I wanted to find which of 12 crystals that contain magnesium has a formation energy of -0.6940 eV/atom, within 0.0900 eV/atom, calculating the formation energy for one candidate at a time with PBE in VASP 6.6.1.

The table below gives the volume per atom of each candidate, taken from earlier calculations.

| candidate | structure | volume per atom (Å³) |
|---|---|---|
| MgS2 | R-3m | 20.88 |
| MgF2 | fluorite | 10.32 |
| Mg2HfTiO6 | P4/mmm | 12.47 |
| Mg3Zn2CdSe6 | P3m1 | 26.26 |
| Mg2ZnHgTe3Se | Aem2 | 31.87 |
| Mg2HfTiO6 | Pmm2 | 13.58 |
| Mg2SnS3 | Immm | 20.53 |
| MgAlGaS4 | R3m | 20.91 |
| MgTe | rock salt | 26.63 |
| Mg2Cd3HgTe6 | Cm | 35.75 |
| BaSrCaMgSn2O8 | P3m1 | 15.57 |
| Mg2ZnO3 | Cmc2_1 | 12.23 |

To choose among the candidates, I rely on earlier results for crystals that contain magnesium, which show that those with a larger volume per atom mostly have a higher formation energy. My first calculation was for Mg2SnS3. It gave -1.0105 eV/atom. The result is below the target. Next came MgS2, with a larger volume per atom of 20.88 Å³, which gave -0.8376 eV/atom. To bring the value up, I picked MgAlGaS4, with a larger volume per atom (20.91 Å³), and got -0.9002 eV/atom. For MgAlGaS4 the value moved the wrong way, so the volume per atom is only a rough guide. The search continued. Since the value falls short of the target, I took Mg3Zn2CdSe6, whose volume per atom is larger at 26.26 Å³. The result was -0.9499 eV/atom. Contrary to the rule of thumb, Mg3Zn2CdSe6 lies further from the target. The volume per atom is evidently not all that counts, and I went on with further candidates. To bring the value up, I picked MgTe, with a larger volume per atom (26.63 Å³), and got -0.8123 eV/atom. Since the value falls short of the target, I took Mg2ZnHgTe3Se, whose volume per atom is larger at 31.87 Å³. The result was -0.6385 eV/atom. This is the crystal the search was meant to find, and no further candidates need checking.